Selection of a crystal with a prescribed density from crystals of two elements

This entry documents a search among 12 crystals of two elements for a density of 4.60 g/cm³ (tolerance 0.50 g/cm³), evaluating candidates individually with PBE in VASP.

The candidates and their known mean atomic mass are as follows.

```json
[
  {"candidate": "MnAu2 (I4/mmm)", "mean atomic mass (u)": 149.63},
  {"candidate": "BiTe5 (P-62m)", "mean atomic mass (u)": 141.16},
  {"candidate": "AlAs4 (Ccce)", "mean atomic mass (u)": 65.33},
  {"candidate": "Pt2Ir (antifluorite)", "mean atomic mass (u)": 194.13},
  {"candidate": "CuW3 (Cu3Au type)", "mean atomic mass (u)": 153.77},
  {"candidate": "ErBe (P6/mmm)", "mean atomic mass (u)": 88.14},
  {"candidate": "Ag3Sb2 (P4_2/mcm)", "mean atomic mass (u)": 113.43},
  {"candidate": "MnO (NiAs type)", "mean atomic mass (u)": 35.47},
  {"candidate": "RuBi (CsCl type)", "mean atomic mass (u)": 155.02},
  {"candidate": "ZnSe7 (P3m1)", "mean atomic mass (u)": 77.27},
  {"candidate": "In4Ru (Im-3m)", "mean atomic mass (u)": 112.07},
  {"candidate": "CaBe (NiAs type)", "mean atomic mass (u)": 24.55}
]
```

The search draws on a tendency seen in earlier results for crystals of two elements, where those with a higher mean atomic mass mostly also have a higher density.

The first calculation, for CuW3, yields 16.86 g/cm³. The value is above the target. Next comes a crystal with a lower mean atomic mass: CaBe, at 24.55 u. Its result is 1.80 g/cm³. A linear estimate from the last two results places the target near a mean atomic mass of 48.57 u. The closest remaining candidate is MnO, at 35.47 u, which yields 5.42 g/cm³. After three runs, the search is complete and has not found the wanted crystal. The interval from 24.55 u to 35.47 u is where its mean atomic mass is expected to lie, judging by the results so far and the search rule, yet no remaining candidate falls inside it. The value closest to the aim of 4.60 g/cm³ was 5.42 g/cm³, obtained for MnO.